# The formation energy of crystals that contain sulfur and the choice of a candidate

The aim is to find, among 10 crystals that contain sulfur, one with a formation energy of -0.46 eV/atom within 0.04 eV/atom. Candidates are calculated one at a time with PET-MAD-S 1.6+D3(BJ) in UPET. Earlier calculations give the volume per atom of each candidate, listed below.

| candidate | volume per atom (Å³) |
|---|---|
| AlAsSe2S2 (P-4) | 26.800 |
| HfSn4Se2S8 (P3m1) | 23.453 |
| W2TeS3 (P-6m2) | 19.491 |
| InSbTe2S (R3m) | 28.797 |
| W2Mo2Te5S3 (Pm) | 23.055 |
| Bi2Sb2Te3S3 (Cm) | 29.547 |
| Bi2Sb2Te5S (C2/m) | 32.545 |
| Bi4Se3SI4 (Pm) | 32.552 |
| ZrSnS4 (P2/m) | 22.999 |
| ZrHfTi2S8 (P3m1) | 20.806 |

For crystals that contain sulfur, previous results indicate that the formation energy is mostly higher where the volume per atom is larger. Candidates are chosen accordingly.

1. The calculation for Bi2Sb2Te3S3, the first candidate, gives a formation energy of -0.29 eV/atom.
2. This is too high, so a crystal with a smaller volume per atom is taken next: InSbTe2S, whose volume per atom is 28.797 Å³. It gives -0.36 eV/atom.
3. The value lies above the target. The next candidate has a smaller volume per atom: AlAsSe2S2, at 26.800 Å³, which gives -0.49 eV/atom.

This crystal is the one sought, and the search ends here.